The question is which of 11 crystals of four elements has a minimum direct gap of 2.32 eV, to within 0.10 eV. Candidates are calculated one after the other with r2SCAN in the unnamed code. The volume per atom of every candidate is known from earlier calculations. The following table collects these values.

<table>
<tr><th>candidate</th><th>volume per atom (Å³)</th></tr>
<tr><td>LaScAl2O6 (R32)</td><td>10.3</td></tr>
<tr><td>LaMg2TaO6 (C2/m)</td><td>13.4</td></tr>
<tr><td>Ga2TeSeS (Cc)</td><td>27.6</td></tr>
<tr><td>ScAlGa2O6 (R3)</td><td>9.8</td></tr>
<tr><td>ZrTiGe2O6 (Pmm2)</td><td>13.3</td></tr>
<tr><td>SrSn2PbO6 (P4/mmm)</td><td>13.5</td></tr>
<tr><td>Y2CN2O2 (P-3m1)</td><td>13.9</td></tr>
<tr><td>SrPtTeO6 (P312)</td><td>14.2</td></tr>
<tr><td>MgCdHg3Se5 (Imm2)</td><td>28.7</td></tr>
<tr><td>Li2CdSiSe4 (I-4)</td><td>24.3</td></tr>
<tr><td>SrZr2PbS6 (Pmm2)</td><td>26.0</td></tr>
</table>

Earlier results for crystals of four elements show that the volume per atom and the minimum direct gap mostly move in opposite directions. This trend guides the choice of candidates.

The calculation begins with MgCdHg3Se5 and yields 0.30 eV.

The value falls short of the target, so the search moves to a smaller volume per atom. The next candidate, SrPtTeO6, has 14.2 Å³. It yields 2.82 eV.

Too high a value calls for a larger volume per atom. The candidate Li2CdSiSe4, with 24.3 Å³, is calculated next and gives 3.04 eV.

Contrary to the expected trend, Li2CdSiSe4 takes the value further from the target. This shows that the volume per atom is not the only factor. The search continues. Since the result is too high, a candidate with a larger volume per atom is chosen. Ga2TeSeS has a volume per atom of 27.6 Å³ and gives 2.35 eV.

It meets the target of 2.32 eV within the tolerance. The search ends after four runs.